### A worked search through crystals with the half-Heusler structure for a given lattice parameter a

Among 12 crystals with the half-Heusler structure, the one with a lattice parameter a of 6.845 Å is to be found, to within 0.030 Å. The candidates are calculated one at a time in SevenNet with SevenNet-0. The mean atomic mass of each candidate is already known and is listed in the following table.

```
candidate,mean atomic mass (u)
NbNiSi,60
ZrNiSn,90
ScPdSb,91
ScNiSb,75
LuHgSn,165
LiMgSn,50
HfCuSb,121
ScNiBi,104
AlInCu,68
MnPtSn,123
ScPtSb,121
AlInHg,114
```

From earlier results it is known that, for crystals with the half-Heusler structure, the lattice parameter a is mostly larger when the mean atomic mass is higher. This rule, which is limited to crystals with the half-Heusler structure, is followed here. First, MnPtSn is calculated, and a value of 6.222 Å is found. The value is too low. The next candidate is therefore LuHgSn, whose mean atomic mass of 165 u is higher, and 6.846 Å is found for it. This result lies within the tolerance, and the search among the crystals is stopped here after two runs.